Which biaxial strain in its plane gives WTeSe (single layer) the wanted band gap

At what biaxial strain in its plane does the band gap of WTeSe (single layer) reach 1.19 eV, within 0.02 eV? Calculations with PBE in CP2K answer this. Runs are available only at 0, +0.8, +1.6 and +2.4 %.

The first calculation is done at 0 %. It gives 1.28 eV. The search began at the end of the range. That first value was too high. So the remaining settings all lie on one side. Next comes +1.6 %, which gives 1.08 eV.

A straight line through the last two runs reaches the target at about +0.72 %. The nearest available setting is +0.8 %. It gives 1.19 eV. The search ends here, after three runs. The result is within the tolerance.